## Tuning the transverse strain of ZnWO4 (P2/c) through the strain along [100] under uniaxial stress

I ask at which strain along [100] under uniaxial stress the transverse strain of ZnWO4 (P2/c) reaches -0.428 %, within 0.050 %, and answer this with MACE-MPA-0 calculations in MACE 0.3.16. Only the settings -1.5, -0.75, +0.75 and +1.5 % could be computed, so the answer has to be chosen from among them.

At +0.75 %, the first calculation yields -0.225 %.

At this point my result was too high. It is known that a crystal that is stretched in one direction usually shrinks across it, so the next setting I chose was +1.5 %, and it yielded -0.450 %.

The result agrees with -0.428 % within the tolerance, which concluded the search. In total I made two runs.

An interpolation between the runs places exactly -0.428 % near +1.427 %.